For SiSn3C4 (P-43m), the task is to tune the biaxial strain in the (001) plane until the maximum zone-centre phonon frequency without LO shift is 695.25 cm⁻¹ to within 2.00 cm⁻¹. The calculations were done with PBEsol in VASP. Only -0.75, 0, +0.75 and +1.5 % are available as settings for the runs, so intermediate values can't be checked directly.

The first run, at 0 %, gives 691.38 cm⁻¹. That falls short of the target. To find the direction, the second run is at +1.5 %, giving 675.12 cm⁻¹. That moved the wrong way, so the next run is on the other side, at -0.75 %. It gives 699.82 cm⁻¹. So the search ends without a match. The results for -0.75 % and 0 % bracket 695.25 cm⁻¹, but both are outside the tolerance. The nearest is 0 % at 691.38 cm⁻¹, and a linear interpolation suggests the target would be reached at about -0.34 %.